Finding a crystal with a target mean nearest-neighbour distance among crystals of three elements

The task is to pick out, from 11 crystals of three elements, one that has a mean nearest-neighbour distance of 2.93 Å within 0.03 Å. We calculate the mean nearest-neighbour distance for a single candidate at a time with PET-OMat-S, run in UPET 0.3.1.

The table below gives the mean atomic mass of each candidate, a value we already know before the search begins.

| candidate | structure | mean atomic mass (u) |
|---|---|---|
| RuAsN | Pmn2_1 | 63.33 |
| LaCu2Sn2 | P4/nmm | 100.68 |
| TaCrO4 | I4_1md | 49.49 |
| La2Mg3Cd5 | Amm2 | 91.28 |
| Hf4Ni7Ge6 | Im-3m | 91.80 |
| GaBSb2 | R3m | 81.01 |
| HfTaSi | P3_212 | 129.17 |
| NaLaPd10 | P6/mmm | 102.18 |
| AlRu2O4 | spinel | 41.87 |
| NiAuSi2 | Pmn2_1 | 77.96 |
| ScTaV4 | F-43m | 71.61 |

A helpful pattern comes from earlier results for crystals of three elements: when the mean atomic mass is higher, the mean nearest-neighbour distance is mostly larger too. We use this to decide where to look. The first candidate is ScTaV4, and the calculation gives a mean nearest-neighbour distance of 2.70 Å. This is too low, so we next try a crystal with a higher mean atomic mass: La2Mg3Cd5, whose mean atomic mass is 91.28 u. It gives 2.94 Å. So this is the crystal we were looking for, with a result close enough to 2.93 Å. The search took two runs.